### Finding the strain along [0001] under uniaxial stress that gives MgZn3S4 (P3m1) a chosen birefringence

At which strain along [0001] under uniaxial stress does the birefringence of MgZn3S4 (P3m1) reach -0.026 within 0.001? Determined by calculations with PBEsol in VASP. Of all settings, only -3.6, -2.4, -1.2 and 0 % can be used for runs.

Run 1 at -3.6 %: -0.033. Since the first run, at an extreme setting, fell short, the remaining candidates all lie on one side. -1.2 % gives -0.017. A straight line through the last two runs reaches the target at about -2.5 %. The nearest available setting, -2.4 %, gives -0.026. Done: -2.4 %, -0.026, after three runs.